The minimum optical phonon frequency of NbMo2 (CdI2 type) depends on the biaxial strain in the (0001) plane, and r2SCAN runs in VASP are used to find where it reaches 193.54 cm⁻¹, within 1.00 cm⁻¹. The workflow accepts 0, +1.2, +2.4 and +3.6 % as settings and no others.

The first run, at 0 %, gives 203.65 cm⁻¹. With the first run at an end of the range and its value too high, only one direction is left to explore. The workflow continues with +1.2 %: 194.14 cm⁻¹. With this result inside the tolerance, the workflow finishes after two runs.